The question was at which biaxial strain in the (0001) plane the volume per atom of SiC (P6_3mc) would be 10.540 Å³, with a tolerance of 0.030 Å³. It was answered by runs with Tersoff in LAMMPS. At no setting other than 0, +1, +2 and +3 % was a run possible.

The run at 0 % came first and gave 10.355 Å³. +1 % was tried next and gave 10.540 Å³. It had been chosen because the value was too low and because stretching a crystal usually gives it more volume. The target of 10.540 Å³ was thereby met within the tolerance, and the search ended after two runs.